Finding the biaxial strain in the (0001) plane that gives HfSe2 (CdI2 type) a chosen strain normal to the plane

At which biaxial strain in the (0001) plane does the strain normal to the plane of HfSe2 (CdI2 type) come to −1.0 %, within 0.1 %? Calculations with SevenNet-0+D3(BJ) in SevenNet answer this. Runs are available only at the following settings: -1.5, -0.75, +0.75 and +1.5 %.

At +0.75 %, the starting point, the result is −0.5 %. At this point the value is too high. We know that a crystal that is stretched in a plane usually gets thinner across it. Following that, the next choice is +1.5 %, and the result is −1.0 %. This result is close enough to the target of −1.0 %, and the search stops after two runs.